For Ca2N (R-3m), the pressure is varied until the volume per atom reaches 21.18 Å³ within 0.07 Å³. Each run is an LDA calculation in VASP 6.6.1. The data set covers 0, 1, 2 and 3 GPa and no intermediate settings.

First, at 0 GPa: 22.19 Å³. It is known that pressure lowers the volume per atom. With the current value too high, the next setting is 2 GPa, and it gives 21.14 Å³. Since this lies within the tolerance of the target, no further runs are needed. The value of 21.18 Å³ itself would fall at about 1.92 GPa, by interpolation between the runs.